Among 13 crystals of four elements, I looked for one with a formation energy of -0.4082 eV/atom, within 0.0800 eV/atom, calculating the formation energy with MACE-MPA-0 in MACE 0.3.16 for one candidate at a time.

From earlier calculations, the volume per atom of every candidate is already known. The values are as follows.

| candidate | structure | volume per atom (Å³) |
|---|---|---|
| Al2GaInO6 | R3 | 9.97 |
| Ga2In2Te3Se | Pmm2 | 27.43 |
| Cu2HgSiSe4 | I-42m | 23.39 |
| LiLaZn4Ge4 | P4mm | 19.71 |
| NiPd5SiGe2 | Pm | 14.85 |
| Ga6As3P2N | P3m1 | 20.72 |
| MgGa2SnN4 | Pm | 13.06 |
| SrZnSO | Cmcm | 18.09 |
| VWMoSi6 | Fmm2 | 13.31 |
| Sc2AlGa3N6 | Pm | 10.20 |
| SrBiIO2 | Cmcm | 24.18 |
| Ba2CaSn3O9 | P4/mmm | 14.24 |
| Ga3In3As4P2 | Pm | 25.63 |

Earlier results for crystals of four elements show that those with a larger volume per atom mostly have a higher formation energy. I used this to guide the choice of candidates. For Sc2AlGa3N6, the first candidate, the result was -0.8215 eV/atom. Since this falls short of the target, I turned to a crystal with a larger volume per atom, namely MgGa2SnN4 (13.06 Å³), and obtained -0.4182 eV/atom. This is the crystal sought. The search took two runs in total.